Finding the share of C replaced by Ge at which SiC (P6_3mc) has a desired lattice parameter c

To establish the share of C replaced by Ge at which the lattice parameter c of SiC (P6_3mc) equaled 12.70 Å to within 0.10 Å, a series of PBE calculations was run in Quantum ESPRESSO 7.5. Only the settings 0, 50, 75 and 100 % were available for the calculations.

The first run, at 0 %, gave 10.13 Å. With the first result too low at an end of the available range, all remaining candidates lay on a single side. 50 % was tried next and gave 11.87 Å. A linear estimate based on the last two runs gave about 74 %, and the next calculation was made at the nearest setting, 75 %. It gave 12.41 Å. A straight line through the last two runs reached the target at about 88 %. The nearest available setting, 100 %, gave 12.97 Å. No setting satisfied the tolerance. The target of 12.70 Å fell between the results for 75 % and 100 %, which are neighbours among the available settings. 100 % gave the nearest value, 12.97 Å. A straight-line interpolation between the two results reached the target at about 88 %.